**Screening crystals that contain magnesium for a chosen value of longitudinal speed of sound**

The task is to find which of 15 crystals that contain magnesium has a longitudinal speed of sound of 4.0 km/s, within 0.2 km/s. The longitudinal speed of sound is calculated for one candidate at a time, with PBEsol in the unnamed code. Earlier calculations provide the mean nearest-neighbour distance for each of the candidates, which we collect in the table below.

| candidate | mean nearest-neighbour distance (Å) |
|---|---|
| Mg2Cd2HgTe5 (R3m) | 2.80 |
| Na2Mg2SbP (Cm) | 2.71 |
| Y3Mg2In (P-3m1) | 3.18 |
| Mg3SeO6 (R-3) | 1.88 |
| MgWS4 (P2/c) | 2.32 |
| MgTe (R3m) | 2.79 |
| MgBePb2As4 (I-4) | 2.41 |
| MgSn3C4N8 (R-3m) | 1.53 |
| MgTiO3 (R-3) | 1.90 |
| MgGa3Ni4 (R-3m) | 2.44 |
| MgHf3N4 (Pm-3m) | 2.23 |
| MgZnCdO3 (Cm) | 2.00 |
| MgZn2Cu (P4/mmm) | 2.60 |
| Mg2Sc6O (Fm-3m) | 2.42 |
| MgCdTe2 (P-3m1) | 2.98 |

Among crystals that contain magnesium, a larger mean nearest-neighbour distance has mostly gone together with a lower longitudinal speed of sound in earlier results. This trend, which we apply only within crystals that contain magnesium, guides our choice.

1. MgGa3Ni4 is calculated first, and its longitudinal speed of sound is 5.3 km/s.
2. Since the result is above the target, we turn to a crystal with a larger mean nearest-neighbour distance, namely MgTe (2.79 Å). It gives 3.7 km/s.
3. A straight line through the last two results puts the target at a mean nearest-neighbour distance of about 2.72 Å. Of the candidates left, Na2Mg2SbP comes nearest with 2.71 Å, and it gives 4.1 km/s.

This is the crystal we were looking for, so the search ends here after three runs.